Which share of Al replaced by In yields the wanted bulk modulus in Al2S3 (R-3c)

The goal is the share of Al replaced by In at which Al2S3 (R-3c) has a bulk modulus of 90.98 GPa, to within 1.00 GPa. Each run uses MACE-MPA-0 in MACE 0.3.16. Runs are possible only at 0, 25, 50, 75 and 100 %.

We start at 0 % and get 99.44 GPa.

The result is too high, and the first run sat at the edge of the range. So only one direction is left. Running 50 % gives 80.66 GPa.

The linear estimate from the last two runs is about 23 %. We take 25 %, the nearest available, and obtain 90.50 GPa.

So 25 % is the answer. It gives 90.50 GPa, within tolerance.

Below is every run so far, listed in order of execution.

```
share replaced (%)	bulk modulus (GPa)
0	99.44
50	80.66
25	90.50
```